Searching crystals of space group P3m1 for a target mean nearest-neighbour distance

Goal: a mean nearest-neighbour distance of 2.316 Å, within 0.030 Å, among 13 crystals of space group P3m1. Candidates are calculated singly with PBEsol in VASP.

For all candidates, the mean atomic mass is known in advance:

```
candidate,mean atomic mass (u)
Co4NiRh,66.2
AlCuPt2,120.2
IrMo3,120.0
SiSn3C4,54.0
Zn2Hg2As2BrCl,99.6
Pb3TeSeS,143.4
Zn5HgS6,60.0
Al3As2N,40.8
CrMo7N8,52.2
Si3Ge5,55.9
Ga3AsPN,54.8
Si5Ge5Sn2,61.7
GeSn2Te2Se,107.4
```

Earlier results for crystals of space group P3m1 show that those with a higher mean atomic mass mostly have a larger mean nearest-neighbour distance. This guides the choice of the next candidate. We start with Zn2Hg2As2BrCl and obtain 2.502 Å. The result is too high. With a lower mean atomic mass of 66.2 u, Co4NiRh is next and gives 2.448 Å. Too high, so we move to a lower mean atomic mass. For CrMo7N8, with 52.2 u, the result is 2.100 Å. The linear estimate from the last two results places the target near a mean atomic mass of 60.9 u. The closest candidate left is Si5Ge5Sn2 (61.7 u), which yields 2.445 Å. Linear estimate for the mean atomic mass: about 58.1 u. The nearest remaining candidate, Zn5HgS6 at 60.0 u, gives 2.333 Å. Its value matches the target of 2.316 Å within the tolerance, so this is the crystal we were looking for.